A series of PBE calculations with the unnamed plane-wave code was used to identify the strain along [11-20] under uniaxial stress at which the transverse strain of Al7Co4Cu3 (P3m1) comes to −0.225 %, within 0.050 %. Calculations are available only at the following settings: -1.6, -0.8, +0.8 and +1.6 %.

The search started at −1.6 % with a result of 0.494 %.

It is known that a crystal that is stretched in one direction usually shrinks across it. As the value so far was too high, the search moved to −0.8 %, where the result was 0.240 %.

From a linear estimate based on the last two runs, the target should be reached near +0.66 %. The run at +0.8 %, the nearest available setting, gives −0.244 %.

With the target of −0.225 % reproduced within the tolerance, the search is complete.